**Pressure as a handle on the change in volume per atom of TaSiSnC (Pmm2)**

Which pressure gives TaSiSnC (Pmm2) a change in volume per atom of −7.0 %, within 0.2 %? Calculations with PET-OMat-S in UPET will tell us. Before guessing, remember that the setting can only be 2.5, 5, 7.5 and 10 GPa, because those are the runs we are able to do.

At 2.5 GPa, the first calculation comes out at −2.0 %. Look at where we started: an end of the range, and the value was already too high. Only one direction is left, so we go to 5 GPa, which gives −3.8 %.

From a linear estimate based on the last two runs, the target should be near 9.4 GPa, so the next run is at 10 GPa, the nearest available, giving −7.0 %. That is within the tolerance, so we stop.